# Picking one of the films with (11-20) faces by its ionisation energy

Among 9 films with (11-20) faces, I looked for one with an ionisation energy of 5.142 eV to within 0.020 eV. The calculations were done with PBE+D3(BJ) in SIESTA, one candidate at a time. The crystal structures were relaxed beforehand with a different method, PBEsol. From earlier calculations, the band gap of each candidate is already known. Here they are:

```
candidate            crystal structure                    film  band gap (eV)
Al4Ga2Bi3Sb3(11-20)                  –  9 Å, Bi at the surface           0.54
Al4Ga2Sb3P3(11-20)                   –   9 Å, P at the surface           0.67
LiAlO2(11-20)                     R-3m                  14.0 Å           3.70
GaInN2(11-20)                     P3m1                   8.4 Å           0.84
HgCdTe2(11-20)                    P3m1                   9.2 Å           1.52
GaAlAs2(11-20)                    P3m1                  12.0 Å           1.23
Mg3ZnSe4(11-20)                   R-3m                   9.6 Å           0.76
Cd2AsBr(11-20)                    P3m1                   8.9 Å           0.97
Al2Ga3Sb2As3(11-20)                R3m                   8.3 Å           0.87
```

Earlier results for films with (11-20) faces show that those with a larger band gap mostly have a higher ionisation energy, so I used that to guide the choice.

1. The first candidate was Al4Ga2Sb3P3(11-20), with an ionisation energy of 4.912 eV.
2. That is too low, so the next candidate has a larger band gap: GaAlAs2(11-20), with 1.23 eV. It gave 5.129 eV.

Since that is close enough to 5.142 eV, this crystal is the one the search was meant to find, and the search ends after two runs.